At which pressure does the lattice parameter a of Al2O3 (R-3c) come to 4.7357 Å, within 0.0020 Å? Calculations with LDA in SIESTA answer this. The accessible settings are limited to 0, 2, 4 and 6 GPa.

The first run, at 2 GPa, gives 4.7243 Å.

The current value is too low. Since pressure usually shortens the lattice parameters, the next run uses 0 GPa. It gives 4.7365 Å. This is within tolerance of the target, and the search ends.